Finding the thickness of a film with (001) faces that gives NbC (rock salt) a chosen work function

At which thickness of a film with (001) faces does the work function of NbC (rock salt) reach 3.37 eV, to within 0.02 eV? Calculations with PBE in VASP answer this. Crystal structures were relaxed with PBEsol before these calculations. The choice is restricted to 4.4, 6.7, 8.9 and 11.1 Å.

At 6.7 Å, the first calculation gives 3.49 eV.

The value is above the target. With only one run the direction is unclear, so 4.4 Å is tried next, giving 3.36 eV.

The result is within the tolerance. The search is complete after two runs.